### Finding a target density for Y2Sc2AlN5 (R3m) by varying the pressure

We want to find the pressure at which Y2Sc2AlN5 (R3m) has a density of 5.43 g/cm³, allowing 0.02 g/cm³ either way. Each run is a calculation with PBEsol in CP2K. Runs are available at 0, 5, 10, 15 and 20 GPa and at no other settings.

A first calculation at 0 GPa yields 5.08 g/cm³.

A value that is too low can be corrected with some basic physics: pressure raises the density. So we move to 5 GPa. This gives 5.20 g/cm³.

A straight line through the last two runs reaches the target at about 14.6 GPa. The nearest available setting is 15 GPa, which gives 5.43 g/cm³.

This result is close enough to the target, so the search stops after three runs.

For reference, here are all the runs from this section, in the order they were carried out.

| pressure (GPa) | density (g/cm³) |
|---|---|
| 0 | 5.08 |
| 5 | 5.20 |
| 15 | 5.43 |